Our goal: tune the share of N replaced by P until the volume per atom of Hf5CN4 (I4/m) comes to 12.82 Å³, to within 0.30 Å³. Each run is a PBE calculation done in CP2K 2026.2. The settings we can run are 0, 25, 50, 75 and 100 %, and those are the only ones available to us.

We begin at 75 %, which gives 15.76 Å³. The value is above the target, and one point doesn't show us the direction. A second run at 25 % gives 12.97 Å³. Close enough, so no further runs are needed.